At which pressure would the band gap of Al2GaIn4P7 (R3m) come to 0.84 eV, within 0.01 eV? We answered this with PBE runs in SIESTA. Only the settings 0, 0.5, 1 and 2 GPa were accessible to the calculations.

The first run, at 0 GPa, gave 0.76 eV. With the first run at one end of the range and its value too low, the remaining settings all lay on one side. We ran 1 GPa next and obtained 0.82 eV. The direction was right but the step too small, so we tried 2 GPa. This gave 0.87 eV. The search ended without a match. 1 GPa and 2 GPa were adjacent settings whose results bracketed 0.84 eV, yet both fell outside the tolerance. 1 GPa came closest with 0.82 eV. Linear interpolation put the target at roughly 1.40 GPa.